We now seek, among 14 crystals of four elements, a crystal with a band gap of 4.5 eV, allowing 0.2 eV. The band gap is obtained with HSE06 in VASP 6.6.1 for one candidate after another. A word on the structures: they were relaxed with PBE before the calculations reported here.

Before any calculation, we have the mean atomic mass of each candidate, as listed below.

| candidate | structure | mean atomic mass (u) |
|---|---|---|
| TiSnPb2O6 | I4/m | 67.70 |
| Zn2PbAsP | P4mm | 88.77 |
| Li2ScAlO4 | P-3m1 | 18.73 |
| Ba2Ti3PbO9 | P3m1 | 51.30 |
| NaLi2AgS2 | P-4m2 | 34.81 |
| CsRbTiCl6 | F-43m | 53.22 |
| Ca2ZrTiO6 | I4/m | 31.52 |
| Ba6GeTeN2 | P-6m2 | 105.22 |
| Ba2TaRuO6 | P4/mmm | 65.27 |
| CaLaAlO4 | I4mm | 38.57 |
| SrMgTeSe | R3m | 79.62 |
| CsCaBrCl2 | P4/mmm | 64.76 |
| GaIn3SbAs3 | R3m | 95.09 |
| BaTi2SnO6 | I4mm | 44.78 |

For crystals of four elements, previous results indicate that the mean atomic mass and the band gap tend to move in opposite directions, those with a higher mean atomic mass mostly having a smaller band gap. We use this to pick candidates.

We begin with TiSnPb2O6 and obtain 3.5 eV.

The result lies below the target. We therefore turn to a crystal with a lower mean atomic mass, namely CsRbTiCl6 (53.22 u), and obtain 3.6 eV.

To bring the value up, we move to a lower mean atomic mass and take BaTi2SnO6, at 44.78 u. The calculation gives 2.7 eV.

Contrary to the rule of thumb, BaTi2SnO6 lies further from the target. Evidently the mean atomic mass is not the whole story, and we continue. Since the value is too low, the next candidate is Li2ScAlO4, with a lower mean atomic mass of 18.73 u. Its result is 5.0 eV.

The two latest results, taken on a straight line, point to a mean atomic mass of roughly 24.39 u. We choose Ca2ZrTiO6, whose mean atomic mass of 31.52 u is the nearest remaining, and obtain 4.4 eV.

This crystal satisfies the search, which ends here after five runs.